How biaxial strain in the (001) plane controls the mean nearest-neighbour distance of C (diamond)

Calculations in tblite 0.8.0 with GFN1-xTB are used here. They should find the biaxial strain in the (001) plane at which C (diamond) reaches a mean nearest-neighbour distance of 1.5280 Å, within 0.0010 Å. We may pick from -1.6, -0.8, 0, +0.8 and +1.6 %. No other setting can be run.

We start at 0 %. The result is 1.5348 Å.

We know that stretching a crystal usually moves its atoms apart. The current value is too high. This points to -0.8 % as the next setting. The result is 1.5287 Å. It meets the tolerance. In total the search took two runs.